Search over strain along [0001] under uniaxial stress for a target volume per atom of Si7Ge (R3m)

This search looks for the strain along [0001] under uniaxial stress at which Si7Ge (R3m) reaches a volume per atom of 20.4 Å³, within 0.1 Å³. I ran the calculations with PET-OMat-S in UPET 0.3.1. Only the settings -3, -1.5, 0, +1.5 and +3 % are open to me for calculations.

At 0 %, the first result was 20.8 Å³. The last value was too high. Because stretching a crystal usually gives it more volume, I chose −3 % for the next run, and it gave 20.4 Å³. The result lies within the tolerance of the target, so no further runs are needed.